Target: a refractive index of 2.67, within 0.02. Candidates: 10 crystals of space group P-4m2 that contain selenium. I calculate them one by one with r2SCAN, in the unnamed code. The band gap of every candidate is already known from earlier calculations. I list them here.

| candidate | band gap (eV) |
|---|---|
| Be2TeSe | 2.289 |
| Al3AgAs2Se2 | 1.655 |
| Ba2CdSe2F2 | 2.390 |
| Al3CuAs2Se2 | 1.392 |
| Be2SeS | 2.976 |
| ZnBeSe2 | 3.016 |
| Ca2CdSe2F2 | 2.493 |
| Sc3AgAs2Se2 | 1.347 |
| LiAl3As2Se2 | 2.263 |
| Sr2CdSe2F2 | 2.446 |

Among crystals of space group P-4m2 that contain selenium, a larger band gap has mostly gone with a lower refractive index in earlier results. This guides my choice.

I start with Be2TeSe. Its refractive index comes out at 2.51. That is below the target. Next is Al3AgAs2Se2, with a smaller band gap of 1.655 eV. Result: 2.66. That matches 2.67, so the search ends here.